Here the goal is a mean nearest-neighbour distance of 1.8806 Å for HfWO5 (I4mm), to within 0.0010 Å, by adjusting the pressure. I did the calculations with MACE-MPA-0 in MACE 0.3.16. Keep in mind that I can only compute at 0, 1.5, 3, 4.5 and 6 GPa.

My first run was at 0 GPa, which gives 1.9017 Å. The result so far is too high, and pressure usually brings the atoms closer together. That points to 3 GPa, and the run there gave 1.8870 Å. From a linear estimate on the last two runs, the target should be at about 4.3 GPa. I went with 4.5 GPa, the nearest option, and it gives 1.8804 Å. That falls inside the tolerance, and the search took three runs in total.

The table below lists all of these runs in the order I ran them.

```
pressure (GPa)	mean nearest-neighbour distance (Å)
0	1.9017
3	1.8870
4.5	1.8804
```